Si2GeN4 (R3m): choosing the pressure to obtain a given lattice parameter c

Calculations with VASP, using TPSS, are employed to determine the pressure at which the lattice parameter c of Si2GeN4 (R3m) equals 13.640 Å to within 0.010 Å. Calculations are, however, available only at 0, 4, 8 and 16 GPa, so the answer must be drawn from these settings alone.

We begin at 0 GPa, which gives 13.766 Å. Because pressure usually shortens the lattice parameters, a value that is too high indicates which side of the range to explore. The next run, at 8 GPa, yields 13.645 Å. This falls within the tolerance, and the search concludes after two runs.